### Searching crystals with the half-Heusler structure for a target mean nearest-neighbour distance

The search is for a crystal among 15 crystals with the half-Heusler structure whose mean nearest-neighbour distance is 2.8814 Å, within 0.0200 Å. Candidates are calculated one at a time with PBE in GPAW. The candidates and their known mean atomic masses are as follows.

| candidate | mean atomic mass (u) |
|---|---|
| MgCuSn | 69 |
| SrHF | 36 |
| VNiSi | 46 |
| NbNiSi | 60 |
| TaNiSi | 89 |
| LiMgAs | 35 |
| LuNiBi | 148 |
| NiRuSi | 63 |
| CuClF | 39 |
| KInPd | 87 |
| LuAuSn | 164 |
| YHF | 36 |
| VNiSb | 77 |
| MnPtSi | 93 |
| MnHgSi | 95 |

For crystals with the half-Heusler structure, previous results indicate that the mean nearest-neighbour distance is mostly larger where the mean atomic mass is higher. The search uses this to select candidates.

VNiSb is taken first, with a result of 2.5525 Å.

Since the value is too low, LuNiBi is chosen next for its higher mean atomic mass of 148 u. It yields 2.7738 Å.

This is too low, so a crystal with a higher mean atomic mass comes next: LuAuSn, with a mean atomic mass of 164 u. It gives 2.8831 Å.

The value matches 2.8814 Å within the tolerance, so this is the crystal sought.